Control of in-plane stress in Ac2ZnSn (Heusler) by biaxial strain in the (001) plane

The task is to find the biaxial strain in the (001) plane at which Ac2ZnSn (Heusler) has an in-plane stress of −0.38 GPa, to within 0.05 GPa. Calculations with PBEsol, run in the unnamed plane-wave code, are used for this. For this question, the available settings are -1, -0.5, +0.5 and +1 % only.

A first calculation at −0.5 % gives −0.22 GPa.

So far the value is too high. It is known that more stretching needs more tensile stress. The search therefore moves to −1 %, with the result −0.40 GPa. This meets the target of −0.38 GPa within the tolerance. The search is complete.